## Search among crystals of space group P6_3/mmc for a chosen basal-plane thermal expansion coefficient at 300 K

The question here is which of 10 crystals of space group P6_3/mmc has a basal-plane thermal expansion coefficient at 300 K of 9.86 ×10⁻⁶/K, within 0.90 ×10⁻⁶/K. The basal-plane thermal expansion coefficient at 300 K was calculated with PET-OMAD-S in UPET, for one candidate at a time. The following table lists the bulk modulus of each candidate, taken from earlier calculations.

```
candidate  bulk modulus (GPa)
BaO                      59.2
LiO                      77.2
GaInO3                  178.7
KCuTe                    31.0
K3Sb                     12.3
RbAuTe                   30.5
BaAuSb                   48.7
ScInO3                  159.3
BaAgSb                   40.8
SrAgP                    60.0
```

Among crystals of space group P6_3/mmc, a higher bulk modulus mostly goes with a smaller basal-plane thermal expansion coefficient at 300 K, according to earlier results. This guides which candidate to try next.

Starting with KCuTe, we obtain a basal-plane thermal expansion coefficient at 300 K of 11.52 ×10⁻⁶/K.

This is too high, so the next candidate should have a higher bulk modulus. We chose BaAgSb, with a bulk modulus of 40.8 GPa, which gives 9.89 ×10⁻⁶/K.

That matches the target of 9.86 ×10⁻⁶/K, so this is the crystal sought, found after two runs.